The mean nearest-neighbour distance of TiWO5 (Pmn2_1) as a function of biaxial strain in the (010) plane

The aim here is to find the biaxial strain in the (010) plane at which the mean nearest-neighbour distance of TiWO5 (Pmn2_1) reaches 1.810 Å, within 0.001 Å. The calculations use PBEsol in Quantum ESPRESSO. Calculations were possible only at -1, -0.5, 0, +0.5 and +1 %.

The search begins at 0 %, with a result of 1.802 Å. The value so far is too low. Since stretching a crystal usually moves its atoms apart, the next setting should lie on the side that corrects this, so we try +1 %, which gives 1.810 Å. With this result inside the tolerance, we can stop the search.